## Screening crystals that contain thallium for a given maximum zone-centre phonon frequency without LO shift

Which of 14 crystals that contain thallium has a maximum zone-centre phonon frequency without LO shift of 148.6 cm⁻¹, within 20.0 cm⁻¹? We answer this by calculating the maximum zone-centre phonon frequency without LO shift of one candidate after another with PET-OMat-S in UPET.

For each candidate, the volume per atom from earlier calculations is given below.

| candidate | structure | volume per atom (Å³) |
|---|---|---|
| TlIr2Ge2 | P-3m1 | 18.8 |
| TlAgTeS | P1 | 31.1 |
| La2MgTl | Heusler | 31.4 |
| Sr2Tl2PN | Pmmm | 29.3 |
| Hf4Tl3 | P6/mmm | 22.8 |
| Nb6InTl | Pm-3 | 19.2 |
| MnTlNi2 | Heusler | 14.3 |
| GaTlBi2 | P3m1 | 38.4 |
| ScTlSe2 | R-3m | 26.6 |
| LuTlSe2 | R-3m | 28.5 |
| Tl2MoO6 | P-31m | 13.2 |
| La3Sc3Tl2C2 | P-4m2 | 23.8 |
| LaTlCdMoO6 | F-43m | 14.4 |
| TlIr2Si2 | P-3m1 | 17.4 |

Earlier results for crystals that contain thallium link a larger volume per atom to a lower maximum zone-centre phonon frequency without LO shift in most cases, and the candidates are chosen accordingly.

The first candidate is LaTlCdMoO6, with a calculated maximum zone-centre phonon frequency without LO shift of 797.4 cm⁻¹. To lower the result, we select GaTlBi2, with a larger volume per atom of 38.4 Å³. Its value is 153.1 cm⁻¹. The search is thus complete after two runs, with this crystal as the result.